Task: find the biaxial strain in the (0001) plane at which Li3N (P6/mmm) has a strain normal to the plane of -0.142 % (tolerance 0.030 %). Calculations are run with LDA in SIESTA. The available settings are limited to -2, -1, +1 and +2 %.

A first run at +2 % gives -0.262 %. The value so far is too low. Since a crystal that is stretched in a plane usually gets thinner across it, the next setting was taken on the side this indicates: +1 %, which gave -0.134 %. This meets the target of -0.142 % within the tolerance. No further runs were made.